Which of 10 crystals of space group P-1 that contain oxygen has a density of 5.141 g/cm³, within 0.100 g/cm³? The density is calculated for one candidate at a time, with PBEsol in the unnamed plane-wave code. Candidates and their known mean atomic mass:

| candidate | mean atomic mass (u) |
|---|---|
| LuAgSb4O12 | 53.4 |
| TiV2MoO8 | 31.1 |
| Na4SnO4 | 30.5 |
| Cu5As2O10 | 36.9 |
| Zn2AsHO5 | 31.9 |
| TaNb2WO8 | 56.5 |
| Na4PbO4 | 40.4 |
| MgMnW2O8 | 47.9 |
| TaVO5 | 44.6 |
| ZnSn3O4 | 60.7 |

The search relies on earlier results for crystals of space group P-1 that contain oxygen. In these, the density is mostly higher where the mean atomic mass is higher.

The search starts with LuAgSb4O12, which gives 6.463 g/cm³.

The value is too high, so the search moves to a lower mean atomic mass. TaVO5 has 44.6 u, and its result is 6.712 g/cm³.

TaVO5 went the wrong way. So the mean atomic mass alone does not decide the result. The search continues. Since the value is above the target, TiV2MoO8 is chosen for its lower mean atomic mass of 31.1 u. Its result is 5.077 g/cm³.

This crystal fits. The search is complete after three runs.